## Selecting among crystals of space group I-4 by band gap

Among 12 crystals of space group I-4, one is sought whose band gap is 1.17 eV, within 0.20 eV. Each candidate is calculated in turn, using HSE06 in VASP 6.6.1. These calculations start from structures relaxed with r2SCAN. For each candidate, the known mean atomic mass is listed below.

| candidate | mean atomic mass (u) |
|---|---|
| Cd2SiSnAs4 | 83.91 |
| ZnBePb2As4 | 98.56 |
| Si2Ge4SnPb | 84.07 |
| Ga2CuAgSe4 | 78.34 |
| Mg4BeSe5 | 50.11 |
| GaAsS4 | 45.48 |
| InAgAuBSe4 | 93.29 |
| CuAgHgGeSe4 | 95.06 |
| BaMgZrHfO6 | 52.73 |
| Na2CuPS4 | 33.59 |
| CdCu2SnTe4 | 108.58 |
| Zr2SiGeO8 | 34.26 |

The choice is guided by earlier results. For crystals of space group I-4, those with a higher mean atomic mass mostly show a smaller band gap.

The first calculation is for ZnBePb2As4. Its band gap is 0.19 eV. This lies below the target. A crystal with a lower mean atomic mass is tried next: Si2Ge4SnPb, at 84.07 u. The result is 0.48 eV. On a straight line through the last two points, the target lies at a mean atomic mass of about 49.59 u. Mg4BeSe5, with 50.11 u, is nearest among those left. Its result is 3.75 eV. By a linear estimate, the target needs a mean atomic mass of about 76.90 u. Among the remaining crystals, Ga2CuAgSe4 is closest (78.34 u). It gives 1.32 eV. So this crystal meets the target of 1.17 eV. The search stops.